The pressure at which CoCu2Sn (Heusler) attains a given maximum atomic spin moment

The task is to find the pressure that brings the maximum atomic spin moment of CoCu2Sn (Heusler) to 0.45 μB, within 0.02 μB, with LDA (VWN) calculations in FLEUR. Before these calculations, the structures were relaxed with r2SCAN. Runs could be performed at 0, 2, 4 and 8 GPa and at no other settings.

Starting at 2 GPa, the result is 0.70 μB. The value is too high, but one run cannot show the direction. A second run at 0 GPa gives 0.77 μB.

Drawn through the last two runs, a straight line meets the target at about 9.1 GPa. The next run is at 8 GPa, the nearest setting, and gives 0.44 μB. With this value inside the tolerance, no further runs are needed.